Target: a lattice parameter a of 5.62 Å for Al4As3P (P-43m), within 0.02 Å. The share of As replaced by Sb is varied in PBEsol runs with Quantum ESPRESSO 7.5. Settings are limited to 0, 33.3, 66.7 and 100 %.

Starting at 33.3 % gives 5.74 Å.
This is above the target. With a single run the direction is unclear, so 100 % is tried next: 5.98 Å.
The last step moved away from the target, so the search turns to 0 %, on the other side. It gives 5.63 Å.
The target, 5.62 Å, is reached within tolerance, so the search ends here after three runs.